**Search over strain along [010] under uniaxial stress for a chosen transverse strain of SiO2 (C2)**

For SiO2 (C2), the strain along [010] under uniaxial stress is sought at which the transverse strain comes to 0.34 % (within 0.06 %). Calculations with PET-OMAD-S+D3(BJ) in UPET 0.3.1 were used for this. Runs can only be performed at the following settings: -2, -1, +1 and +2 %.

The initial run was done at +2 % and yields -0.65 %. The value so far is too low. Since a crystal that is stretched in one direction usually shrinks across it, the next run uses -1 %, which gives 0.33 %. With this, the tolerance is satisfied and the search was stopped.